### Identifying a crystal with a given mean nearest-neighbour distance among crystals of space group R-3m

The aim was to find, among 15 crystals of space group R-3m, a crystal whose mean nearest-neighbour distance equals 1.9760 Å to within 0.0400 Å. Each candidate was calculated in turn using PBEsol in VASP.

For each candidate the mean atomic mass is already available, and the values are listed below.

| candidate | mean atomic mass (u) |
|---|---|
| FeAu | 126.41 |
| Y6ScGaN8 | 47.51 |
| GaAs | 72.32 |
| Zn3CdAu4 | 137.05 |
| Ta2Nb3N5 | 71.07 |
| CrFeRh4Ge2 | 83.09 |
| CuPdO2 | 50.49 |
| Fe2NiPt | 91.37 |
| FeCo3 | 58.16 |
| Zr4C3 | 57.28 |
| CdAu | 154.69 |
| CaC2 | 21.37 |
| ZnPtF6 | 46.81 |
| YIn3N4 | 61.17 |
| SrCd | 100.02 |

In previous work on crystals of space group R-3m, crystals with a higher mean atomic mass were found for the most part to have a larger mean nearest-neighbour distance. This observation informed the order in which candidates were examined.

The search started with FeCo3, yielding 2.4481 Å. Since the value was too high, CaC2 was calculated next, its mean atomic mass of 21.37 u being lower. The result was 1.6951 Å. A linear estimate based on the two latest results puts the target near a mean atomic mass of 35.09 u. The nearest remaining candidate is ZnPtF6, with 46.81 u, which yielded 1.9713 Å. As the value lies within the tolerance, this is the crystal sought, found after three runs.